This search asks at which thickness of a film with (110) faces AlSb (zinc blende) reaches a surface energy of 0.454 J/m², within 0.005 J/m². GPAW 26.7.0 with PBE supplies the values. Only the settings 4.4, 8.8, 13.2 and 17.6 Å are available for a run, and the search stays within them.

The first run, at 17.6 Å, gives 0.554 J/m².

The search starts at the end of the available range, but the value there is too high. As a result, every remaining candidate lies on one side, and 13.2 Å comes next. It yields 0.552 J/m².

We continue in the same direction to 8.8 Å, since the last step did not go far enough. The result is 0.544 J/m².

The direction is right, the step too small. At 4.4 Å, further along, we obtain 0.455 J/m².

The search ends here, since the result matches 0.454 J/m² within the tolerance.